# Searching crystals of four elements for a target effective hole mass

Sought: a crystal among 15 crystals of four elements with an effective hole mass of 3.46 mₑ, to within 0.09 mₑ. Calculations use optB86b-vdW in VASP 6.6.1, one candidate after another. The structures used here had earlier been relaxed with PBEsol.

Each candidate's band gap is known from earlier calculations and appears in the following table.

```
candidate    structure  band gap (eV)
CdPbSeS            R3m          0.541
BaHfAl2O6        I-42m          3.425
Al2GaInN4         P3m1          0.953
KCaLuH6          P-6m2          2.049
BaHfGa2O6        I-42m          2.753
ZrTiPb2O6         Amm2          2.228
Ba2SiGeF12        C2/m          6.158
Al4GaInN6           Cm          2.370
Sr2ZrGeO6         Amm2          2.447
Mg2Cd2Te3Se         C2          1.424
YScAlN3           I4mm          0.365
Li4SiGeO6           Cm          4.279
BaSrZr2O6         Amm2          3.319
Zn2Cd2Te3Se         C2          0.784
YScInN3           I4mm          0.641
```

Earlier results for crystals of four elements show that those with a larger band gap mostly have a larger effective hole mass, and this guides the choice.

First up is Mg2Cd2Te3Se, with a result of 0.30 mₑ.

That is too low, so a crystal with a larger band gap comes next: Ba2SiGeF12, with 6.158 eV. It gives 3.40 mₑ.

Its result matches the target of 3.46 mₑ within the tolerance, and the search stops after two runs.